At which strain along [11-20] under uniaxial stress does the density of InAuO2 (R-3m) reach 9.722 g/cm³, within 0.007 g/cm³? Calculations with PBEsol in CP2K 2026.2 answer this. The runs are limited to -3, -2, -1 and 0 %.

At 0 %, the first run yields 9.586 g/cm³. So far the result is too low. Since stretching a crystal usually lowers its density, the next run uses −2 %. The result is 9.673 g/cm³. By a linear estimate, the target lies at about −3.1 %. The next run is at −3 %, the nearest available setting. It yields 9.718 g/cm³. This is within the tolerance of the target, 9.722 g/cm³. The search ends here, after three runs.